Bi2TeSe2 (R-3m): adjusting share of Se replaced by S to reach a set lattice parameter a

We looked for the share of Se replaced by S at which Bi2TeSe2 (R-3m) has a lattice parameter a of 7.180 Å, to within 0.007 Å, using SevenNet-l3i5+D3(BJ) in SevenNet. Runs were only possible at 0, 25, 50, 75 and 100 %.

We started at 50 %, which gave 7.247 Å. Too high. With only one point the direction was unclear, so we ran a second calculation at 25 %, which gave 7.280 Å. The value moved away from the target, and the next run was placed on the other side, at 100 %. It gave 7.179 Å. It lay within the tolerance, and the search stopped there.

The runs described above are collected in the following table, in the order they were made.

\begin{tabular}{lr}
\hline
share replaced (\%) & a (Å) \\
\hline
50 & 7.247 \\
25 & 7.280 \\
100 & 7.179 \\
\hline
\end{tabular}